Using HSE06@PBE in GPAW 26.7.0, we determine at which biaxial strain in the (10-10) plane the minimum direct gap of ZnS (P6_3mc) comes to 3.496 eV, within 0.010 eV. The crystal structures were relaxed beforehand with PBEsol, a different method from the one used for the values here. Calculations are available only at the following settings: -0.8, 0, +0.8 and +1.6 %.

A first calculation at 0 % yields 3.465 eV. The value is below the target. One run alone does not show the direction, so we try +1.6 % next and obtain 3.253 eV. That moved away from the target. We therefore turn to the other side and try −0.8 %, obtaining 3.494 eV. This is close enough to 3.496 eV to stop, after three runs in total.